I want to find the biaxial strain in the (001) plane at which the strain normal to the plane of FeCo3 (Cmmm) reaches 2.128 %, within 0.200 %, using PBEsol calculations in VASP 6.6.1. For this, I am restricted to runs at -2.4, -1.2, +1.2 and +2.4 %.

Run 1 at −1.2 %: 0.955 %. The current value is too low, and a crystal that is stretched in a plane usually gets thinner across it. That points me to −2.4 %, which came out at 2.037 %. Close enough to 2.128 %. Search done.